Task: among 15 crystals that contain hafnium, find one with a formation energy of -0.8436 eV/atom (tolerance 0.0900 eV/atom). Method: PBEsol, in Quantum ESPRESSO, one candidate per run. Each candidate, with its mean atomic mass, which is already known:

\begin{tabular}{lrr}
\hline
candidate & structure & mean atomic mass (u) \\
\hline
HfHgO3 & R-3c & 85.42 \\
HfZnCd & Pma2 & 118.76 \\
HfTiSn2O6 & P4/mmm & 55.98 \\
HfSiO4 & I-4m2 & 45.10 \\
ZrHfO4 & Pnc2 & 55.62 \\
HfV2WN4 & P3m1 & 65.03 \\
SrHf2PbSe6 & Amm2 & 112.56 \\
HfTiS4 & Pc & 59.10 \\
HfSi2Ge2Sn3O16 & P1 & 41.33 \\
Hf2Ta3C5 & Immm & 95.99 \\
ZrHfMo2N4 & Pmm2 & 64.71 \\
KLaHfRuO6 & F-43m & 55.36 \\
HfSiO4 & F-43m & 45.10 \\
HfMoO5 & I4mm & 50.63 \\
HfTiV2C2N2 & P4/mmm & 47.53 \\
\hline
\end{tabular}

In earlier results for crystals that contain hafnium, the formation energy is mostly higher where the mean atomic mass is higher. This is used to select among the candidates. For HfTiV2C2N2, the first candidate, the formation energy is -1.0515 eV/atom. Too low. Next candidate, higher in mean atomic mass: KLaHfRuO6 (55.36 u), with -2.5238 eV/atom. Against the rule of thumb, KLaHfRuO6 moved the result away from the target. Mean atomic mass alone does not decide, and the search goes on. Since the last result is too low, the next candidate has a higher mean atomic mass: Hf2Ta3C5, at 95.99 u, giving -0.8425 eV/atom. The target is -0.8436 eV/atom, and this crystal meets it. Total: three runs.